A crystal with a target net spin moment per atom from a set of crystals that contain vanadium

We screen 10 crystals that contain vanadium for a net spin moment per atom of 0.142 μB, within 0.006 μB, calculating one candidate after another with PBEsol in SIESTA. The crystal structures were relaxed beforehand with PBE+D3(BJ).

Earlier calculations give the density of states near the Fermi level of each candidate, listed below.

| candidate | structure | DOS within 0.2 eV of the Fermi level (states/eV per atom) |
|---|---|---|
| VSnTe4 | P3m1 | 0.741 |
| VSn2Se4S2 | C2/m | 0.585 |
| VSn2Se2S4 | P3m1 | 0.321 |
| V2Se3S | P3m1 | 0.417 |
| ZrHfVTe6 | P3m1 | 0.490 |
| VWS4 | P-6m2 | 0.415 |
| VSnSe4 | P2/m | 0.560 |
| VMoS4 | P-6m2 | 0.341 |
| VClO | Pmmn | 0.796 |
| ZrHfVSe6 | P3m1 | 0.332 |

In crystals that contain vanadium, earlier results link a higher density of states near the Fermi level mostly to a larger net spin moment per atom. This trend guides which candidate comes next.

The net spin moment per atom of VSn2Se2S4, the first candidate, comes out as 0.115 μB.

Too low, so we move to a higher density of states near the Fermi level: VMoS4, with 0.341 states/eV per atom, gives 0.116 μB.

To raise the result, VWS4 is chosen for its higher density of states near the Fermi level of 0.415 states/eV per atom. It gives 0.074 μB.

With VWS4, the result moved away from the target despite its density of states near the Fermi level. The density of states near the Fermi level is thus only a partial guide, and the search proceeds. Since the value falls short of the target, ZrHfVTe6 follows, with a higher density of states near the Fermi level (0.490 states/eV per atom) and a result of 0.140 μB.

This crystal satisfies the target within tolerance and is the one sought.